Tuning the change in volume per atom of GaAlP2 (P3m1) by pressure

The aim is to find the pressure at which GaAlP2 (P3m1) has a change in volume per atom of -3.95 %, to within 0.30 %. The runs use r2SCAN in VASP. We can only run the calculations at 2, 4, 6 and 8 GPa.

The first run, at 2 GPa, gives -2.12 %. The value from the first run, made at the extreme setting, is too high. With only one direction left, we take 6 GPa next. The result is -5.73 %. A straight line through the last two runs reaches the target at about 4.0 GPa. The nearest available setting is 4 GPa, which gives -4.03 %. That is within the tolerance, and the search ends after three runs.